Calculations with PET-OMat-S in UPET 0.3.1 are used to search 11 crystals of space group P3m1 that contain molybdenum for one whose elastic constant C11 comes to 371 GPa, allowing a deviation of 10 GPa, with one candidate calculated at a time. Earlier calculations have already provided the formation energy for every candidate, and these values are collected below.

```
candidate	formation energy (eV/atom)
TiMoC	-0.5132
NbAl2Mo3N6	-0.6777
TiMoGe	0.0038
TaW2MoCN3	-0.4750
Cr4MoAs4C	0.0117
ZrHfMo4N6	-0.7421
Co2RuMo3Si3	-0.0696
TaVMoP3	-0.7845
ZrHfMoN3	-1.2823
TiMoSi	-0.0480
Ta2NbCo8Mo	-0.1434
```

Among crystals of space group P3m1 that contain molybdenum, a higher formation energy has mostly gone together with a lower elastic constant C11 in earlier results, which provides a guide for the search.

Starting with TaW2MoCN3, the calculation gives an elastic constant C11 of 618 GPa.

The result is too high, so a candidate with a higher formation energy is needed, and Cr4MoAs4C, at 0.0117 eV/atom, gives 248 GPa.

A linear estimate from the two latest results gives a formation energy of about -0.1501 eV/atom for the target, and Ta2NbCo8Mo, which at -0.1434 eV/atom comes nearest among the remaining crystals, gives 369 GPa.

This crystal is therefore the one that was sought, and the search ends here.